Using GPAW and PBE+D3(BJ), we search for the pressure at which W4SeS7 (P3m1) reaches a band gap of 0.65 eV within 0.01 eV. Calculations are available only at the following settings: 0, 0.5, 1 and 2 GPa.

Starting at 1 GPa, the calculation yields 0.67 eV. The value is too high, but one result does not show the direction. A second run at 0 GPa gives 0.74 eV.

Reversing direction to 2 GPa gives 0.61 eV. The settings 1 GPa and 2 GPa are neighbours, and the target of 0.65 eV lies between their results, yet neither result is close enough. The nearer one is 1 GPa, with 0.67 eV. A straight line between the two results reaches the target at about 1.33 GPa.

For reference, all runs from this exercise are collected here in the order they were carried out.

| pressure (GPa) | band gap (eV) |
|---|---|
| 1 | 0.67 |
| 0 | 0.74 |
| 2 | 0.61 |